**GeTe (R3m): finding the pressure that gives a chosen band gap**

Which pressure brings the band gap of GeTe (R3m) to 0.52 eV, within 0.02 eV? Calculations with r2SCAN, carried out in GPAW, settle this. Calculations can be run only at the settings 0, 1.5, 3, 4.5 and 6 GPa.

At 0 GPa, the calculation yields 0.57 eV.

The opening run sat at one end of the range of settings. Its value is too high. This leaves only the settings on one side. The search continues with 1.5 GPa, which yields 0.46 eV.

The results for 0 GPa and 1.5 GPa enclose the target of 0.52 eV. These two settings are adjacent among those available. Neither is close enough to the target. The better of the pair is 0 GPa, at 0.57 eV. A straight line through both results crosses the target at roughly 0.7 GPa.